This part searches for a value of the biaxial strain in the (0001) plane that brings the band gap of KAs4IO6 (P6/mmm) to 2.351 eV. Results within 0.020 eV count as a match. The method is PBE, and the program is VASP. The set of possible settings is 0, +0.5, +1 and +1.5 %, and no others can be run.

I started at +0.5 %. This gives 2.235 eV. So far the value is too low. A single run cannot show the direction. The next run is at 0 %. It gives 2.340 eV. This value is close enough to 2.351 eV. No further runs are needed.